A search for a target density of Re (hcp) by adjusting the share of Re replaced by Os

The question here is which share of Re replaced by Os brings the density of Re (hcp) to 22.188 g/cm³ within 0.100 g/cm³. It is answered with LDA calculations in GPAW. At settings other than 0, 12.5, 50, 87.5 and 100 %, no runs could be done.

At 100 %, the first calculation gives 23.298 g/cm³.

With the first run at the limit of the range and its value too high, only the settings on the far side were left to try. 50 % came next and gave 22.533 g/cm³.

A linear estimate based on the last two runs points to about 27 %. We therefore run at 12.5 %, the closest available setting, and obtain 21.920 g/cm³.

The neighbouring settings 12.5 % and 50 % gave results on either side of 22.188 g/cm³, but neither came within the tolerance. The closer of the two was 12.5 %, with 21.920 g/cm³. A straight line between the two results reaches 22.188 g/cm³ at about 29 %.

All of these runs are collected in the following table in the order they were carried out.

| share replaced (%) | density (g/cm³) |
|---|---|
| 100 | 23.298 |
| 50 | 22.533 |
| 12.5 | 21.920 |